## AlGaAsN (P3m1): solving for the biaxial strain in the (0001) plane that yields a given density

The question here is at which biaxial strain in the (0001) plane the density of AlGaAsN (P3m1) reaches 4.888 g/cm³, within 0.010 g/cm³. We answer it with r2SCAN calculations in the unnamed plane-wave code. Calculations are possible at -3, -2, -1 and 0 %, and at no other settings.

We start at 0 % and get 4.662 g/cm³. The current result is too low. It is known that stretching a crystal usually lowers its density, so the search continues with -2 %. This gives 4.808 g/cm³.

Going by a straight line through the two latest results, the target should be at roughly -3.1 %. So we take -3 %, the nearest available, and obtain 4.884 g/cm³. The result falls within the tolerance, which completes the search.